The question is this. At what pressure does the minimum direct gap of BeSO4 (I-4) reach 7.2 eV, within 0.1 eV? We answer it with PBEsol calculations in VASP. Calculations can be run at 0, 1.5, 3 and 4.5 GPa, and at no other setting.

A first calculation at 1.5 GPa gives 7.4 eV.

The value is above the target. To find out which way to move, we add a run at 3 GPa. This gives 7.5 eV.

The value moved away from the target. So we go the other way, to 0 GPa. This gives 7.2 eV.

Done. At 0 GPa we get 7.2 eV, which meets the target of 7.2 eV.